At which biaxial strain in the (10-10) plane does the density of Mg2SiSnO6 (R3) come to 4.64 g/cm³, within 0.01 g/cm³? This is answered with calculations using MACE-MPA-0+D3(BJ) in MACE 0.3.16. The choice is limited to 0, +0.75, +1.5 and +2.25 %, because runs were possible only at these settings.

The search begins at 0 %, and the result there is 4.79 g/cm³. Up to this point the value was too high. It is known that stretching a crystal usually lowers its density, so the search moved to +1.5 % and obtained 4.69 g/cm³. The last two runs give a linear estimate of about +2.25 %. The nearest setting to this is +2.25 %, where the result is 4.64 g/cm³. This is within the tolerance, so the search ended after three runs.